### Ga2SeS (P-6m2): finding the pressure that gives a chosen density

Which pressure brings the density of Ga2SeS (P-6m2) to 4.724 g/cm³, within 0.020 g/cm³? Calculations with PBE+D3(BJ), carried out in GPAW 26.7.0, settle this. Runs are possible at 0, 1, 2 and 3 GPa and at no other setting.

The first run, at 0 GPa, gives 4.485 g/cm³. The current value is too low. Since pressure raises the density, the setting should move accordingly. The next run uses 1 GPa. Its value is 4.619 g/cm³.

A straight line through the last two runs reaches the target at about 1.8 GPa. The nearest available setting is 2 GPa, and it gives 4.727 g/cm³. This value is close enough to the target of 4.724 g/cm³. No further run is needed.

All of these runs are collected in the following table. They appear in the order in which they were carried out.

| pressure (GPa) | density (g/cm³) |
|---|---|
| 0 | 4.485 |
| 1 | 4.619 |
| 2 | 4.727 |